The band gap of Zn4CdS5 (I-4m2) is to be brought to 1.466 eV, within 0.010 eV, by adjusting the biaxial strain in the (110) plane. Each setting is calculated with PBE using VASP. Calculations are available only at the following settings: 0, +1, +2 and +3 %.

A first calculation at 0 % gives 1.689 eV. The search proceeds to +2 % and obtains 1.540 eV. This follows from the first run, made at the edge of the range, having returned too high a value, which left only one side to explore.

A straight line through the last two runs reaches the target at about +3.0 %. The nearest available setting is +3 %, which gives 1.470 eV. That is close enough to 1.466 eV, and no further runs are made. In total three runs were needed.